Target: a minimum direct gap of 2.770 eV ± 0.009 eV for NbInPb2O6 (Amm2). Runs with PBE in VASP vary the biaxial strain in the (100) plane until the target is met. Runs are possible only at -2, -1, 0, +1 and +2 %.

At 0 %, the first result is 2.818 eV. This exceeds the target, but one result cannot say which way to move. A second run at +1 % gives 2.776 eV. That is within the tolerance. The search ends after two runs.